# A search of selenium-doped crystals for a specified gap between filled and empty levels

The task was to identify which of 11 selenium-doped crystals has a gap between filled and empty levels of 0.694 eV within 0.070 eV. The gap between filled and empty levels was computed successively for individual candidates with PBE+D3(BJ) in VASP. For each candidate, the change in volume per atom is already available from earlier calculations and is given in the table below.

| candidate | crystal structure | defect | change in volume (%) |
|---|---|---|---|
| SiS2 | Ibam | Se-doped, cell of 36 atoms | 0.71 |
| AgIO4 | I-42m | Se-doped, cell of 24 atoms | -3.10 |
| SbOF | Pnma | Se-doped, cell of 24 atoms | 6.06 |
| BiSBr | Pnma | Se-doped, cell of 24 atoms | 1.19 |
| WMo3S8 | Pmm2 | Se-doped, cell of 24 atoms | 0.94 |
| MgCdI2Br2 | Pmm2 | Se-doped, cell of 24 atoms | -1.71 |
| ZrSiTe | P4/nmm | Se-doped, cell of 48 atoms | -0.81 |
| ZrNCl | R-3m | Se-doped, cell of 24 atoms | 0.70 |
| ZrHf2S6 | P-3m1 | Se-doped, cell of 36 atoms | 0.62 |
| CdHgBr4 | P-4m2 | Se-doped, +0.75% biaxial strain in the (001) plane, cell of 24 atoms | -1.18 |
| Mo2TeS3 | Cm | Se-doped, cell of 24 atoms | -1.38 |

Among selenium-doped crystals, a larger change in volume per atom has mostly been found together with a larger gap between filled and empty levels in earlier results, and the selection of candidates was guided accordingly.

1. For Se-doped AgIO4, the first candidate, the calculation yields 0.000 eV.
2. The value lies below the target. The next candidate, Se-doped CdHgBr4, has a larger change in volume per atom of -1.18 % and gives 0.238 eV.
3. As the result falls short of the target, we turned to a crystal with a larger change in volume per atom, namely Se-doped ZrHf2S6 (0.62 %), which yields 0.701 eV.

As this value matches the target within the tolerance, the search ends with this crystal, after three runs in total.